Searching crystals of three elements for a target minimum direct gap

The candidates are 13 crystals of three elements, and the target is a minimum direct gap of 4.527 eV, within 0.100 eV. Calculations with G0W0@PBEsol in VASP 6.6.1 treat them one at a time. Before these calculations, the geometries were relaxed with PBEsol. The table gives the known mean atomic mass of every candidate.

```
candidate	structure	mean atomic mass (u)
FeSeS	Pmn2_1	55.63
MgSiN2	R3m	20.10
ScInN2	R-3m	46.95
Sc3InN4	Cmmm	38.21
AlBN2	P-4m2	16.45
Al3InP4	P-43m	39.96
Ca2AsCl	P3m1	47.63
Al2SbAs	P3m1	62.66
AlInAs2	R3m	72.91
GaCuO2	P6_3/mmc	41.32
Li2PdO2	Immm	30.46
LiAgCl2	R-3m	46.43
Si3GeC4	P3m1	25.62
```

Earlier results for crystals of three elements show that those with a higher mean atomic mass mostly have a smaller minimum direct gap, and this guides the choice of candidates.

First, FeSeS is calculated, giving a minimum direct gap of 1.019 eV. A value that is too low calls for a lower mean atomic mass, so AlBN2, whose mean atomic mass is 16.45 u, is calculated next, giving 4.526 eV. This is the crystal that matches 4.527 eV, found after two runs.